Among 10 crystals of space group C2/m, one with a minimum direct gap of 4.911 eV within 0.080 eV is sought. Each candidate is calculated separately using PBE+D4 in VASP. All structures used here had previously been relaxed with PBEsol. For all candidates the mean atomic mass is known in advance. The values are:

```
candidate    mean atomic mass (u)
LiCu7O4                        43
CsAg3S2                        87
Cs2LiGaH4F2                    38
CsCu3S2                        65
InCu7O4                        52
CsNa3S2                        44
TlCu7O4                        59
InCuF4                         42
NaCu7O4                        44
Al2O3                          20
```

The choice was guided by earlier results for crystals of space group C2/m, in which a higher mean atomic mass mostly comes with a smaller minimum direct gap. The first candidate is CsCu3S2, with a minimum direct gap of 0.740 eV. Since the value is too low, the next candidate should have a lower mean atomic mass. Cs2LiGaH4F2 (38 u) is chosen and gives 2.610 eV. Too low a value calls for a lower mean atomic mass. The next candidate, Al2O3 with 20 u, gives 4.913 eV. This is the crystal being searched for, and the search ends after three runs.